Here we ask which of 13 lead-doped crystals comes within 0.20 eV of a substitution energy of 5.14 eV. Calculations with PBEsol in VASP are run for one candidate after another. From earlier calculations, we already know the distance to the site's neighbours of each candidate. The table below lists these values.

| candidate | crystal structure | defect | mean distance to neighbours (Å) |
|---|---|---|---|
| YNiBi | half-Heusler | Pb-doped, cell of 24 atoms | 2.7777 |
| InN | rock salt | Pb-doped, cell of 32 atoms | 2.4012 |
| AlInO3 | R32 | Pb-doped, cell of 40 atoms | 2.3261 |
| Al2GaAsP2 | P3m1 | Pb-doped, cell of 24 atoms | 2.6667 |
| ScInN2 | Pmm2 | Pb-doped, cell of 24 atoms | 2.4042 |
| In4AsP3 | R3m | Pb-doped, cell of 32 atoms | 2.6850 |
| BiVO4 | I4_1/a | Pb-doped, cell of 24 atoms | 2.4659 |
| GaIn3P4 | Amm2 | Pb-doped, −0.75% biaxial strain in the (001) plane, cell of 32 atoms | 2.6943 |
| AlGa3Sb2As2 | P-4m2 | Pb-doped, cell of 32 atoms | 2.8753 |
| AlInTe3 | R-3 | Pb-doped, cell of 30 atoms | 3.0559 |
| HfSiS | P4/nmm | Pb-doped, −1% biaxial strain in the (001) plane, cell of 24 atoms | 2.8418 |
| BN | zinc blende | Pb-doped, cell of 54 atoms | 1.9775 |
| AlGaCu2O4 | P-3m1 | Pb-doped, cell of 32 atoms | 2.2139 |

When choosing among lead-doped crystals, it helps that a larger distance to the site's neighbours has mostly gone with a lower substitution energy in earlier results for such crystals. We let this guide the search.

Starting with Pb-doped In4AsP3, we find a substitution energy of 1.36 eV. The value lies below the target, so we turn to Pb-doped InN, whose distance to the site's neighbours of 2.4012 Å is smaller. It comes out at 1.70 eV. That is too low, so next we take a crystal with a smaller distance to the site's neighbours: Pb-doped AlGaCu2O4, whose distance to the site's neighbours is 2.2139 Å. It gives 5.08 eV. This is the crystal that meets the target, found after three runs.